# Crystals of three elements screened for minimum direct gap

The target is a minimum direct gap of 1.61 eV, within 0.10 eV. The candidates are 12 crystals of three elements. They are calculated one after the other with revPBE in Quantum ESPRESSO. All structures come from an earlier relaxation with PBEsol. The following table gives the mean atomic mass, known in advance, for all candidates:

| candidate | structure | mean atomic mass (u) |
|---|---|---|
| MgTiO3 | R-3 | 24.0 |
| AlIn2Sb3 | Imm2 | 103.7 |
| SrLi4N2 | I4_1/amd | 20.5 |
| MgNb2O6 | P2/c | 34.0 |
| Sc2SO2 | P6_3/mmc | 30.8 |
| ZnCdO2 | Pmc2_1 | 52.4 |
| NbAgS3 | R3c | 59.4 |
| ScGaO3 | R32 | 32.5 |
| Cd5Te4Se | R3m | 115.1 |
| HfTiO4 | P-4m2 | 48.4 |
| B3P2N | Imm2 | 18.1 |
| Sc2InN3 | I4/mmm | 41.1 |

Earlier work on crystals of three elements links mean atomic mass to minimum direct gap. A higher mean atomic mass mostly comes with a smaller minimum direct gap. The choice of candidates follows this.

First comes ScGaO3. The calculated minimum direct gap is 4.11 eV.

Above target. We move to a higher mean atomic mass and calculate AlIn2Sb3, at 103.7 u. This gives 0.33 eV.

The result is below the target, so we pick a crystal with a lower mean atomic mass. This is NbAgS3, with 59.4 u. It yields 0.49 eV.

Too low. Next comes MgNb2O6, whose mean atomic mass is lower at 34.0 u. Its result is 0.74 eV.

The search ends without a match. The results so far and the search rule place the wanted mean atomic mass between 32.5 u and 34.0 u. None of the untried candidates falls in that range. The closest result was 0.74 eV, for MgNb2O6.